**Which of the crystals of space group Imm2 that contain arsenic reaches the wanted minimum optical phonon frequency**

Among 12 crystals of space group Imm2 that contain arsenic, the one with a minimum optical phonon frequency of 34.4 cm⁻¹, within 3.0 cm⁻¹, was sought by calculating one candidate after another with PBE in the unnamed code.

The table below lists the volume per atom of each candidate, as known from earlier calculations.

```
candidate,volume per atom (Å³)
Nb2AsP,16.853
AlIn2SbAs2,29.624
GaIn2As2N,22.370
Ga2InAs3,25.565
GaIn2As2P,26.439
Ga5AsP4,21.397
Al3As2P,22.578
In5As3P2,28.294
In5Sb4As,35.059
Al2GaAs2P,22.624
Ta2AsP,16.727
In3Sb2As,34.106
```

For crystals of space group Imm2 that contain arsenic, previous results indicate that the minimum optical phonon frequency is mostly lower when the volume per atom is larger, and the search made use of this.

1. The first calculation, for GaIn2As2N, gives a minimum optical phonon frequency of 47.5 cm⁻¹.
2. Since the result lies above the target, the next candidate has a larger volume per atom. It is Ga2InAs3, at 25.565 Å³, and it gives 58.8 cm⁻¹.
3. Against the expected trend, the result for Ga2InAs3 lies further from the target, a sign that more than the volume per atom matters. The search proceeds. Being too high, the result leads to AlIn2SbAs2, a candidate with a larger volume per atom of 29.624 Å³. Its calculation gives 45.3 cm⁻¹.
4. A straight line through the last two results puts the target at a volume per atom of about 32.901 Å³. Of the candidates left, In3Sb2As comes nearest, at 34.106 Å³, and it gives 40.0 cm⁻¹.
5. Being too high, the result leads to In5Sb4As, a candidate with a larger volume per atom of 35.059 Å³. Its calculation gives 34.7 cm⁻¹.

That matches 34.4 cm⁻¹ within the tolerance, so this crystal is the one being looked for.